Which of 11 crystals that contain gallium reaches a band gap of 0.745 eV, within 0.040 eV? We answer by computing candidates in turn with PBE+rVV10L in VASP. The geometries come from an earlier relaxation with PBE+D3(BJ). The mean atomic mass is already known for every candidate, as listed below.

| candidate | structure | mean atomic mass (u) |
|---|---|---|
| AlGaIn2Se2S2 | Pm | 68.6 |
| Ga2TeSe | P3m1 | 86.5 |
| Al3GaIn4Se4S4 | Pm | 65.9 |
| GaSe | P6_3/mmc | 74.3 |
| GaInTeSe2 | R3m | 94.0 |
| GaAuS2 | P-6m2 | 82.7 |
| Ga2PN | P3m1 | 46.1 |
| Ga2TeSe | P-6m2 | 86.5 |
| TaGaTe4 | P2/m | 126.8 |
| Ga4Te3Se3 | P2/m | 89.9 |
| GaS | P6_3/mmc | 50.9 |

The choice of candidates follows a trend in earlier results for crystals that contain gallium. There, a higher mean atomic mass mostly comes with a smaller band gap.

1. Our first candidate, AlGaIn2Se2S2, yields 0.962 eV.
2. This exceeds the target. The next candidate has a higher mean atomic mass. We choose GaSe, with 74.3 u, which yields 0.770 eV.

The search is complete after two runs, as this crystal meets the target within the tolerance.